A chosen density of states near the Fermi level for La (P6_3/mmc), reached by varying the pressure

At which pressure does the density of states near the Fermi level of La (P6_3/mmc) reach 1.514 states/eV per atom, within 0.005 states/eV per atom? Calculations with PBE in FLEUR should answer this. The geometries used here had been relaxed with PBEsol first. The choice is limited to 0, 0.5, 1, 1.5 and 2 GPa. Settings in between can't be run.

The first run, at 1 GPa, gives 1.465 states/eV per atom. That is too low. One run alone does not tell which way to go, so the next is at 2 GPa. It gives 1.412 states/eV per atom. The last two runs, joined by a straight line, point to about 0.08 GPa. So the next run is at 0 GPa, the nearest setting available, and it gives 1.514 states/eV per atom. So the setting is 0 GPa, giving 1.514 states/eV per atom against a target of 1.514 states/eV per atom. In total the search took three runs.